**Tuning the volume per atom of FeN (zinc blende) by biaxial strain in the (001) plane**

We search for the biaxial strain in the (001) plane at which the volume per atom of FeN (zinc blende) reaches 9.117 Å³ within 0.020 Å³, computing each run with PET-MAD-S 1.6 in UPET. We restrict the calculations to the settings -2.4, -1.2, 0, +1.2 and +2.4 %, since the setup admits no others.

Starting at 0 %, we find 9.187 Å³. So far the value is too high. We know that stretching a crystal usually gives it more volume. The next run therefore uses -2.4 % and returns 9.024 Å³.

A straight line through the last two runs reaches the target at about -1.0 %. The nearest available setting is -1.2 %, and it gives 9.108 Å³. This lies within the tolerance, and the search ends after three runs.

The table below lists all runs described above, in the order in which we make them.

| strain (%) | volume per atom (Å³) |
|---|---|
| 0 | 9.187 |
| -2.4 | 9.024 |
| -1.2 | 9.108 |